Goal: find the share of Sb replaced by P at which Sr5Sb3O12 (P-1) has a lattice parameter b of 5.99 Å (±0.02 Å). All runs used PBE in VASP. Runs are only available at 0, 33.3, 66.7 and 100 %.

A first run at 33.3 % gives 5.78 Å. Too low, but one run can't show which way to move. A second run at 66.7 %: 5.61 Å. The step went the wrong way. At 0 %, on the other side, I get 5.99 Å. That meets the target of 5.99 Å within the tolerance, so no further runs are needed.